The question addressed was at what strain along [0001] under uniaxial stress the volume per atom of Mg2ZnO3 (P-3m1) would be 9.53 Å³, with a tolerance of 0.01 Å³. It was answered by a series of r2SCAN calculations in the unnamed plane-wave code. Only the settings -1.6, -0.8, 0, +0.8 and +1.6 % were accessible to the calculations.

The search began at 0 %, where the result was 9.44 Å³. The current value was too low, and because stretching a crystal usually gives it more volume, the search turned to the side this implied. At +0.8 % the result was 9.48 Å³. A linear estimate from the last two runs placed the target near +1.80 %. The run was made at the closest available setting, +1.6 %, and gave 9.53 Å³. The value was within the tolerance, so the search concluded after three runs.